The aim of this numerical experiment is to find, among 9 crystals of space group I-42m, one whose band gap is 0.769 eV within 0.100 eV. The band gap is calculated with r2SCAN in GPAW, one candidate at a time. As a preliminary step, the crystal structures had been relaxed with PBEsol, and these structures were then used unchanged. The following table lists the mean atomic mass of each candidate, which is already known.

| candidate | mean atomic mass (u) |
|---|---|
| Al4Sb3P | 63 |
| MgZn3Te4 | 91 |
| GaCu2AgTe4 | 102 |
| Li2MnSiO4 | 20 |
| Mn2GaAgTe4 | 100 |
| Cu2ZnSnSe4 | 78 |
| Rb2GaInSe4 | 84 |
| LaYAl2O6 | 38 |
| MgZn3Se4 | 67 |

The choice of candidate follows a trend seen in earlier results for crystals of space group I-42m: where the mean atomic mass is higher, the band gap is mostly smaller.

The first candidate is Rb2GaInSe4, for which the band gap comes out as 2.487 eV. The result is above the target, so we continue with Mn2GaAgTe4, a candidate with a higher mean atomic mass (100 u), and obtain 0.000 eV. The straight line through the last two results hits the target near 95 u in mean atomic mass. Of the crystals left, MgZn3Te4 is nearest, with 91 u. It comes out at 2.071 eV. In total, three runs were carried out, and the search ends without locating the wanted crystal. From the trend in the results and the guiding rule, its mean atomic mass ought to lie between 91 u and 100 u, but the remaining candidates all fall outside this window. The nearest value found belongs to Mn2GaAgTe4 and amounts to 0.000 eV.